## Selection of a crystal from crystals of space group Pnma for a set formation energy

To identify which of 11 crystals of space group Pnma had a formation energy of −1.72 eV/atom within 0.05 eV/atom, the candidates were calculated individually with PBE+U in VASP 6.6.1.

The table below gives the volume per atom of every candidate, as known from previous calculations.

| candidate | volume per atom (Å³) |
|---|---|
| ZnCrGeO4 | 12.15 |
| MgFeSiO4 | 11.07 |
| CrAsO4F | 13.31 |
| FeAgF3 | 13.64 |
| RbNa2FeO3 | 15.96 |
| GaCo2O3F | 11.87 |
| EuY2Ni | 28.27 |
| Gd2DyPt | 28.49 |
| RbMnSbO4 | 20.70 |
| EuPd2Si | 19.12 |
| RbMnAsO4 | 20.26 |

Among crystals of space group Pnma, a larger volume per atom had been found mostly to go with a higher formation energy in earlier results. The search made use of this trend.

The search began with MgFeSiO4, which gave a formation energy of −2.77 eV/atom.

To raise the result, a candidate with a larger volume per atom was selected, namely EuPd2Si (19.12 Å³). It gave −0.75 eV/atom.

A linear estimate based on the last two results gave a volume per atom of about 15.25 Å³. The candidate RbNa2FeO3, with 15.96 Å³, was closest and resulted in −1.69 eV/atom.

This crystal matched the target of −1.72 eV/atom, and the search ended after three runs.